### Identifying, among crystals that contain indium, a crystal with the required Debye temperature

The question is which of 9 crystals that contain indium has a Debye temperature of 163.7 K, to within 10.0 K. The Debye temperature is calculated for one candidate at a time with MACE at the MACE-MPA-0 level.

The table below gives the mean atomic mass of each candidate, which is known in advance.

| candidate | mean atomic mass (u) |
|---|---|
| Sc3Ga2InN6 (R3) | 39 |
| AlIn5WO12 (P1) | 51 |
| GaInBiAs (Cm) | 117 |
| InNi2Ag (P-6m2) | 85 |
| InCu9SnSb (P4mm) | 77 |
| InCuAg2 (Pmm2) | 99 |
| InCuSeS (Pmm2) | 72 |
| CrIn2TeO8 (Cmmm) | 45 |
| YAl2InO6 (R3) | 35 |

Among crystals that contain indium, a higher mean atomic mass has generally gone together with a lower Debye temperature in earlier results. The search makes use of this.

First in line is InCu9SnSb, with a calculated Debye temperature of 261.6 K. This is too high, so a crystal with a higher mean atomic mass is taken next: InCuAg2, whose mean atomic mass is 99 u. It gives 194.0 K. Joining the last two results by a straight line suggests a mean atomic mass near 109 u. Among those left, GaInBiAs (117 u) is the nearest and gives 167.6 K. This is the crystal that was looked for, and no further candidates need be examined.